Goal: the strain along [001] under uniaxial stress at which AlP (zinc blende) has a phonon-limited hole mobility at 300 K along the stress of 97.30 cm²/(V s), within 1.00 cm²/(V s). Calculations with PBEsol in Quantum ESPRESSO 7.5. Mobilities combine HSE06 bands (VASP) with GGA electron–phonon couplings (Quantum ESPRESSO). The settings are limited to 0, +0.8, +1.6 and +2.4 %.

Run 1, at +2.4 %, gives 130.21 cm²/(V s). Too high at the first run, which used the outermost setting. The next run therefore uses +1.6 % and gives 120.18 cm²/(V s). A straight line through the last two runs reaches the target near -0.22 %. The nearest available setting is 0 %, which gives 96.74 cm²/(V s). That meets the target of 97.30 cm²/(V s) within tolerance after three runs. Search complete.